The question here is at which share of As replaced by Sb the formation energy of AlGaInAs3 (Pm) reaches -0.13 eV/atom, within 0.01 eV/atom, and we answer it with PBEsol calculations in VASP. We're limited here, because the only settings available for a run are 0, 33.3, 66.7, 83.3 and 100 %.

The first run is at 0 %, and it comes out at -0.30 eV/atom.
An extreme setting was tried first, and its value is too low. The search therefore moves to the remaining side, starting with 33.3 %, which yields -0.20 eV/atom.
The linear estimate from the last two runs is about 57 %. We take 66.7 %, as close as we can get, which gives -0.13 eV/atom.
This lands close enough to -0.13 eV/atom, so we are done after three runs.

Here are all of those runs again, listed in the order we did them.

\begin{tabular}{lr}
\hline
share replaced (\%) & formation energy (eV/atom) \\
\hline
0 & -0.30 \\
33.3 & -0.20 \\
66.7 & -0.13 \\
\hline
\end{tabular}